This page records a search among 13 crystals of space group P2_1/c for a formation energy of -3.17 eV/atom, with a tolerance of 0.10 eV/atom. Each candidate is calculated in turn with SevenNet-0 in SevenNet. We already have the volumes per atom of all the candidates from earlier work:

```json
[
  {"candidate": "LiYO2", "volume per atom (Å³)": 13.370},
  {"candidate": "Rb2SrSnBr6", "volume per atom (Å³)": 39.367},
  {"candidate": "MgCoTe4", "volume per atom (Å³)": 24.817},
  {"candidate": "NiPdGe2", "volume per atom (Å³)": 15.134},
  {"candidate": "LuTaO4", "volume per atom (Å³)": 12.515},
  {"candidate": "ZrHfO4", "volume per atom (Å³)": 13.026},
  {"candidate": "Mg3P2O8", "volume per atom (Å³)": 12.674},
  {"candidate": "LuScAl2Se6", "volume per atom (Å³)": 23.684},
  {"candidate": "CdGeN2", "volume per atom (Å³)": 14.460},
  {"candidate": "NbAlO4", "volume per atom (Å³)": 9.580},
  {"candidate": "MgPdTe4", "volume per atom (Å³)": 27.055},
  {"candidate": "HfO2", "volume per atom (Å³)": 11.631},
  {"candidate": "BiAsO4", "volume per atom (Å³)": 14.050}
]
```

For crystals of space group P2_1/c, previous results suggest that the formation energy is usually higher when the volume per atom is larger. This steers the search.

The search begins with ZrHfO4, giving -3.45 eV/atom. The result is too low. Choosing a larger volume per atom, we take CdGeN2, whose volume per atom is 14.460 Å³, and get 0.07 eV/atom. The result is too high. Choosing a smaller volume per atom, we take LiYO2, whose volume per atom is 13.370 Å³, and get -2.94 eV/atom. The search has ended without a match. Going by the results so far and the rule that guided the search, the crystal we are after should have a volume per atom between 13.026 Å³ and 13.370 Å³, but none of the untried candidates falls in that range. The nearest result was for LiYO2, at -2.94 eV/atom.